Tuning the lattice parameter a of SiSnC2 (R3m) by share of Sn replaced by Ge

For SiSnC2 (R3m), the share of Sn replaced by Ge is varied until the lattice parameter a is 3.23 Å within 0.01 Å. All runs use PET-OMat-S in UPET. No settings other than 0, 25, 50, 75 and 100 % are available for runs.

At 25 % the result is 3.31 Å. Too high. With one run the direction is unknown, so a second run is made at 75 %: 3.22 Å. That is close enough to the target, so the search stops here.